Finding a crystal with a set band gap among crystals that contain tin

We searched 11 crystals that contain tin for a band gap of 2.6 eV within 0.1 eV, running PBE in Quantum ESPRESSO 7.5 on one candidate at a time. The structures had been relaxed beforehand with PBEsol. Below is the mean atomic mass of each candidate, which was known before the search.

```
candidate,mean atomic mass (u)
Si2GeSnO8 (C2/m),31.29
Rb4Au7Sn2 (R-3m),150.62
Si4Ge4SnC (R3m),53.36
Sn4Te2SeS (P2/m),105.13
Ge2Sn9C (P3m1),102.14
Hf3GeSnC3 (R3m),95.36
Sr2ZrSnO6 (I4/m),48.12
Si9Sn (I-4m2),37.15
Sn3N4 (P6_3/m),58.88
HfSnO4 (Pmn2_1),60.20
Lu2Sn2O7 (Fd-3m),63.58
```

The choice was guided by earlier results for crystals that contain tin: a higher mean atomic mass mostly went with a smaller band gap. The search began with Si4Ge4SnC, at 0.0 eV. Since the result was too low, we chose Si9Sn, with a lower mean atomic mass of 37.15 u. It gave 0.3 eV. This was too low, so the next candidate had a lower mean atomic mass: Si2GeSnO8, at 31.29 u. It gave 2.6 eV. With this result the crystal was identified, and the search was complete.